# Which pressure gives Al2CoCu (P4/mmm) the Fermi velocity we want?

The task is to find the pressure at which Al2CoCu (P4/mmm) has a Fermi velocity of 4.595 ×10⁵ m/s, within 0.010 ×10⁵ m/s, using PBEsol calculations in GPAW. The search is confined to 0, 2.5, 5, 7.5 and 10 GPa, as these are the only settings at which runs can be made.

The search opens at 2.5 GPa, with a result of 4.443 ×10⁵ m/s.

Since the result falls short and one run cannot tell the direction, another run at 5 GPa is made. The result is 4.497 ×10⁵ m/s.

The last two points, joined by a straight line, suggest about 9.5 GPa. Taking the nearest setting, 10 GPa, the result is 4.598 ×10⁵ m/s.

Close enough: the search is complete.